Searching among crystals that contain arsenic for a chosen minimum direct gap

The aim of this search is to find which of 13 crystals that contain arsenic has a minimum direct gap of 2.330 eV, within 0.080 eV. The minimum direct gap is calculated with r2SCAN in GPAW for one candidate at a time. Before these calculations, the structures were relaxed with a different method, PBE.

The known values of the mean atomic mass for the candidates are collected in the following table.

```json
[
  {"candidate": "AlAs", "structure": "wurtzite", "mean atomic mass (u)": 51.0},
  {"candidate": "OsAs2", "structure": "Pnnm", "mean atomic mass (u)": 113.4},
  {"candidate": "Al4Sb2AsP", "structure": "Pm", "mean atomic mass (u)": 57.2},
  {"candidate": "LiScAs2O7", "structure": "C2", "mean atomic mass (u)": 28.5},
  {"candidate": "AlGa2As2P", "structure": "Imm2", "mean atomic mass (u)": 57.9},
  {"candidate": "AlGa2AsP2", "structure": "Imm2", "mean atomic mass (u)": 50.5},
  {"candidate": "LiCdAs", "structure": "half-Heusler", "mean atomic mass (u)": 64.8},
  {"candidate": "Al2InAs3", "structure": "Cmc2_1", "mean atomic mass (u)": 65.6},
  {"candidate": "AlGa2SbAs2", "structure": "I-4m2", "mean atomic mass (u)": 73.0},
  {"candidate": "Ga2BAs3", "structure": "Imm2", "mean atomic mass (u)": 62.5},
  {"candidate": "Al4Ga2Sb4AsP", "structure": "P3m1", "mean atomic mass (u)": 70.0},
  {"candidate": "AlIn3As2P2", "structure": "Cm", "mean atomic mass (u)": 72.9},
  {"candidate": "Ag2SnAs2S6", "structure": "P-3", "mean atomic mass (u)": 61.5}
]
```

Earlier results suggest a useful rule for crystals that contain arsenic: where the mean atomic mass is higher, the minimum direct gap is mostly smaller. The search followed this rule in choosing candidates.

The first calculation is made for AlGa2As2P and gives 1.615 eV. Since the result lies below the target, the next candidate should have a lower mean atomic mass. This is AlGa2AsP2, with 50.5 u, and its calculation gives 1.926 eV. As this is below the target, the next candidate is LiScAs2O7, whose mean atomic mass of 28.5 u is lower. Its calculation yields 4.255 eV. At this point the search comes to an end without a match. Taken together, the results so far and the rule that guided the search place the wanted crystal at a mean atomic mass between 28.5 u and 50.5 u, yet none of the candidates not yet tried falls in that interval. The closest result was that of AlGa2AsP2, at 1.926 eV.